We want the pressure at which ZrH2 (I4/mmm) has a mean nearest-neighbour distance of 2.0250 Å, give or take 0.0030 Å, and find it with PBEsol in VASP. The set of possible runs is fixed: 0, 5, 10 and 15 GPa.

The first run, at 5 GPa, gives 2.0434 Å. So far the result is too high, and we know that pressure usually brings the atoms closer together. That points to 15 GPa as the next setting. It gives 2.0072 Å. Drawing a straight line through the last two results puts the target at roughly 10.1 GPa. We therefore run at 10 GPa, the closest setting available, and get 2.0242 Å. That is close enough to the target of 2.0250 Å, and the search stops after three runs.